Looking through point defects in crystals that contain silicon for a target maximum gap near the Fermi level

Among 12 point defects in crystals that contain silicon, one with a maximum gap near the Fermi level of 1.73 eV, within 0.10 eV, is wanted. The calculations are done with PBEsol in VASP, candidate by candidate. From earlier calculations, the candidates have the following values of distance to the site's neighbours.

\begin{tabular}{lrrr}
\hline
candidate & crystal structure & defect & mean distance to neighbours (Å) \\
\hline
SiCO4 & I4\_1md & As-doped, cell of 24 atoms & 1.734 \\
SiC3 & R3m & P-doped, −0.75\% biaxial strain in the (0001) plane, cell of 28 atoms & 1.941 \\
Li2TiSiO5 & P4/nmm & Bi-doped, cell of 36 atoms & 2.063 \\
SiGeSn2O8 & I-4 & 6.25\% Cl & 2.391 \\
SiO2 & P4\_12\_12 & 25\% B & 1.457 \\
Si3Ge3N8 & P-6 & Al-doped, cell of 28 atoms & 1.843 \\
Si3N4 & I-43d & 3.12\% O & 1.824 \\
HfSiC2 & P3m1 & Al-doped, cell of 32 atoms & 2.072 \\
ZrSiC2 & P3m1 & Sc-doped, cell of 32 atoms & 2.153 \\
In2Si2O7 & C2/m & Sb-doped, cell of 33 atoms & 1.963 \\
Na2SiO3 & Cmc2\_1 & 8.33\% Zn & 2.376 \\
Mg2SiGeN4 & P2\_1 & C-doped, cell of 32 atoms & 2.025 \\
\hline
\end{tabular}

We can narrow the search with a trend seen in earlier results for point defects in crystals that contain silicon: those with a larger distance to the site's neighbours mostly have a smaller maximum gap near the Fermi level. A first calculation for SiGeSn2O8 with 6.25% Cl gives 0.80 eV. Too low. The next choice is Sc-doped ZrSiC2, with a smaller distance to the site's neighbours of 2.153 Å, and it yields 0.79 eV. For Sc-doped ZrSiC2, the value moved away from the target, contrary to the rule of thumb. This shows that the distance to the site's neighbours does not decide everything, and we continue. Since the result is below the target, we look for a smaller distance to the site's neighbours. Sb-doped In2Si2O7, at 1.963 Å, gives 1.70 eV. That is close enough to 1.73 eV, and the search among the crystals is complete.